## Screening crystals that contain arsenic for a target formation energy

Target: a formation energy of −0.7414 eV/atom, within 0.0300 eV/atom, among 12 crystals that contain arsenic. Each candidate is calculated in turn with LDA in VASP 6.6.1.

Earlier calculations provide the volumes per atom below for the candidates.

<table>
<tr><th>candidate</th><th>structure</th><th>volume per atom (Å³)</th></tr>
<tr><td>Ru2AsS</td><td>Pmm2</td><td>14.69</td></tr>
<tr><td>AlAs</td><td>zinc blende</td><td>22.48</td></tr>
<tr><td>SrAgAs</td><td>P6_3/mmc</td><td>23.29</td></tr>
<tr><td>LiAlPbAs2</td><td>Pmmm</td><td>24.29</td></tr>
<tr><td>ScCuAsCl</td><td>R3m</td><td>21.28</td></tr>
<tr><td>CuAsTe</td><td>Pnma</td><td>23.64</td></tr>
<tr><td>Ga3In2As3P2</td><td>R3m</td><td>23.18</td></tr>
<tr><td>LuFeAsO</td><td>P4/nmm</td><td>13.80</td></tr>
<tr><td>MgHfAs2</td><td>R-3m</td><td>19.56</td></tr>
<tr><td>Li5MoAsPN</td><td>Pmmm</td><td>12.38</td></tr>
<tr><td>Al3Ga3Sb5As</td><td>P3m1</td><td>27.36</td></tr>
<tr><td>Al4Sb2AsP</td><td>I-4</td><td>24.73</td></tr>
</table>

In crystals that contain arsenic, earlier results link a larger volume per atom mostly to a higher formation energy. This trend guides which candidate comes next.

We start with Ga3In2As3P2, which gives −0.2746 eV/atom. To lower the result, MgHfAs2 is chosen for its smaller volume per atom of 19.56 Å³. It gives −0.7924 eV/atom. A straight line through the last two results puts the target at a volume per atom of about 19.92 Å³. Of those left, ScCuAsCl comes nearest (21.28 Å³) and gives −0.7542 eV/atom. The result meets the target of −0.7414 eV/atom within tolerance, and the search ends with this crystal after three runs.